### Crystals that contain phosphorus screened for a given density of states near the Fermi level

This search looked among 8 crystals that contain phosphorus for one with a density of states near the Fermi level of 0.39 states/eV per atom, within 0.02 states/eV per atom, calculating one candidate after another with TPSS in Quantum ESPRESSO 7.5. The structures used here came from an earlier relaxation with PBEsol. For all candidates the mean atomic mass was known in advance:

\begin{tabular}{lrr}
\hline
candidate & structure & mean atomic mass (u) \\
\hline
Ti4CdP4S & I4/mmm & 46.0 \\
MoP & rock salt & 63.5 \\
MoP & WC type & 63.5 \\
WP & WC type & 107.4 \\
MoP & zinc blende & 63.5 \\
MoP & P6\_3/mmc & 63.5 \\
MoP & NiAs type & 63.5 \\
TaNbP2 & P-6m2 & 84.0 \\
\hline
\end{tabular}

The choice was guided by earlier results for crystals that contain phosphorus, in which a higher mean atomic mass mostly went with a lower density of states near the Fermi level.

1. For Ti4CdP4S, the first candidate, the density of states near the Fermi level came out as 0.70 states/eV per atom.
2. Too high, so the search moved to a higher mean atomic mass, choosing MoP (WC type) at 63.5 u. It gave 0.38 states/eV per atom.

That result was within the tolerance, and the search among the crystals ended with this one.